The task is to find which of 14 crystals of space group P2/m has a shear modulus of 99.9 GPa, within 4.0 GPa. The shear modulus is calculated for one candidate at a time with PET-OMat-S in UPET.

For each candidate, the volume per atom is available from earlier work and is summarised here.

```
candidate    volume per atom (Å³)
CrMo3N4                      9.64
ZrHf3O8                     12.79
Co5NiCu2                    11.08
Al7Co                       15.15
MnFe7                       11.27
CoNiPd2                     13.31
FeNiP4                      13.11
Sc4Fe3CoRh4                 15.43
Cr7W                        12.27
FeRuSb4                     21.12
BaSrMg4Sb4                  32.02
Fe2CoNi                     11.34
MnFe2Ni3                    11.41
Co2NiAuSn4                  18.67
```

For crystals of space group P2/m, previous results indicate that the shear modulus is mostly lower when the volume per atom is larger. This is used to order the candidates.

1. The first calculation, for CoNiPd2, yielded 74.0 GPa.
2. The result falls short of the target. The next candidate is therefore CrMo3N4, whose volume per atom is smaller at 9.64 Å³. Its result was 204.1 GPa.
3. A linear estimate from the last two results placed the target at a volume per atom of about 12.58 Å³. The nearest candidate left was ZrHf3O8 (12.79 Å³), which gave 96.2 GPa.

This identifies the crystal in question, and no further candidates were examined.